Determination of the strain along [0001] under uniaxial stress at which AlGaIn2O6 (P-6m2) attains a specified minimum direct gap

The strain along [0001] under uniaxial stress at which the minimum direct gap of AlGaIn2O6 (P-6m2) reaches 1.87 eV, within 0.01 eV, is sought. It is determined by calculations with PBE in Quantum ESPRESSO 7.5. Calculations are available only at the settings 0, +1, +2 and +3 %.

The search is begun at +2 %, where 1.91 eV is found. The value is above the target, and the direction of change is not yet known, so +3 % is tried next. It gives 1.87 eV. The result agrees with the target, 1.87 eV, to within the tolerance. The search is therefore stopped.